**Looking among crystals that contain gallium for a given maximum zone-centre phonon frequency without LO shift**

Among 9 crystals that contain gallium, we look for one with a maximum zone-centre phonon frequency without LO shift of 458.81 cm⁻¹, to within 20.00 cm⁻¹. Each candidate is calculated in turn with PET-MAD-S 1.6, using UPET.

The table below gives the volume per atom of the candidates, as found in earlier calculations.

```
candidate    structure  volume per atom (Å³)
GaInTe2           I222                  31.0
AlGa4Sb5          Imm2                  29.0
LiGaS2           I-42d                  20.0
AlGa3SbAs3        Pmm2                  24.2
GaIn4Sb2As3        R3m                  29.9
GaIn3S4          I-42m                  24.6
Al5GaP2N4         P3m1                  13.2
Al3GaB2P6           Cm                  17.3
MgGa2GeN4          I-4                  11.5
```

Earlier results for crystals that contain gallium show that those with a larger volume per atom mostly have a lower maximum zone-centre phonon frequency without LO shift, and this guides the choice.

We start with Al5GaP2N4, which gives 758.75 cm⁻¹.

The result exceeds the target. Next comes AlGa3SbAs3, with a larger volume per atom of 24.2 Å³, and it gives 369.24 cm⁻¹.

From a linear estimate based on the last two results, the target lies at a volume per atom of about 21.7 Å³. The nearest remaining candidate, LiGaS2 with 20.0 Å³, gives 377.45 cm⁻¹.

The result falls short of the target. Next comes Al3GaB2P6, with a smaller volume per atom of 17.3 Å³, and it gives 662.07 cm⁻¹.

The search closes here without finding the crystal. From what we have computed, and from the rule that steered us, its volume per atom ought to lie between 17.3 Å³ and 20.0 Å³. There is, however, no remaining candidate in that range. Of everything tried, LiGaS2 came closest, with 377.45 cm⁻¹.